We search 15 crystals that contain niobium for one with a mean nearest-neighbour distance of 3.025 Å, give or take 0.030 Å, running PBE in VASP 6.6.1 for one candidate at a time.

We already have the mean atomic mass of each candidate, listed here:

| candidate | structure | mean atomic mass (u) |
|---|---|---|
| Sc6TaNbO14 | C2 | 34.89 |
| ZrNb2Mn8Al | P3m1 | 61.96 |
| Nb2AsP3 | Cm | 58.94 |
| Cs3NbAl2Ge3 | P-62m | 84.83 |
| NbInGe2O6 | Amm2 | 44.90 |
| TiNb3S8 | C2/m | 48.59 |
| Nb2AgRu3 | R-3m | 99.48 |
| HfNb2WO8 | Pmmm | 56.34 |
| ScNbO4 | Pmc2_1 | 33.64 |
| HfTaNb2N4 | P2/m | 75.16 |
| Ti2NbMo3N6 | P3m1 | 46.71 |
| LaY5Nb2O14 | C2/m | 45.15 |
| Sr2HfNbO6 | P4/mmm | 54.26 |
| ZrHfTa2Nb2N6 | Cm | 75.12 |
| NbNO | C2/m | 40.97 |

Earlier results for crystals that contain niobium show that those with a higher mean atomic mass mostly have a larger mean nearest-neighbour distance. This guides the choice of candidates.

We begin the search at LaY5Nb2O14, which yields 2.102 Å. Below target, so a higher mean atomic mass is next: Cs3NbAl2Ge3 (84.83 u) gives 3.034 Å. Target reached: Cs3NbAl2Ge3 gives 3.034 Å, after two runs.